A wanted density for CaCo2CO (Fmmm): finding the right pressure

For CaCo2CO (Fmmm), a density of 4.296 g/cm³ is wanted, with a tolerance of 0.030 g/cm³. The pressure is changed from run to run, and the density is calculated each time with PBE in VASP 6.6.1. For this question, the settings at which runs can be carried out are 0, 2, 4 and 8 GPa, and no others.

To begin with, a calculation is made at 4 GPa. It gives 4.547 g/cm³.
So far the result is too high. It is known that pressure raises the density. Accordingly, 2 GPa is tried next, and 4.416 g/cm³ is obtained.
From the last two runs, a straight line gives about 0.2 GPa for the target. The closest available setting, 0 GPa, is chosen, and 4.278 g/cm³ is found.
The target is therefore met within the tolerance, and the search ends here after three runs.